# Crystals of space group C2/m screened for a target density of states at the Fermi level

We seek, among 12 crystals of space group C2/m, a crystal with a density of states at the Fermi level of 0.19 states/eV per atom. A deviation of 0.02 states/eV per atom is accepted. Each candidate is calculated separately with PBEsol, using the unnamed code.

We already know the mean atomic mass of all candidates. It is listed below.

| candidate | mean atomic mass (u) |
|---|---|
| SnPb3 | 185 |
| Co3Se4 | 70 |
| SrZrC4 | 38 |
| Ti2MnSe2S2 | 53 |
| EuZrC4 | 49 |
| SrScC4 | 30 |
| MnCo2Ni3 | 58 |
| Ti2NiSe2S2 | 54 |
| Co2Ni3Cu | 60 |
| GeSn | 96 |
| SrHfC4 | 52 |
| Ti2FeSe2S2 | 53 |

We draw on earlier results for crystals of space group C2/m. In these, a higher mean atomic mass usually comes with a higher density of states at the Fermi level. The search is guided accordingly. First, Ti2FeSe2S2 is calculated. Its density of states at the Fermi level is 0.51 states/eV per atom. The value is too high. A lower mean atomic mass is called for, so SrScC4 comes next (30 u). The result is 0.19 states/eV per atom. This crystal meets the requirement, and the search ends.